## RuGe (CsCl type): finding the thickness of a film with (110) faces that gives the wanted surface energy

At what thickness of a film with (110) faces does the surface energy of RuGe (CsCl type) reach 1.68 J/m², within 0.01 J/m²? We answer this with LDA calculations in VASP. Pick from 4.2, 8.5, 12.7 and 17 Å. Those are the only settings we can run.

The first run, at 4.2 Å, gives 1.80 J/m². Since the first setting was at the end of the list and gave a value that is too high, the remaining settings all lie on one side. We take 12.7 Å. The result is 1.65 J/m².

The target lies between the results at 4.2 Å and 12.7 Å. So the next run is at 8.5 Å, between the two. It gives 1.68 J/m². That is within the tolerance, so the search stops here.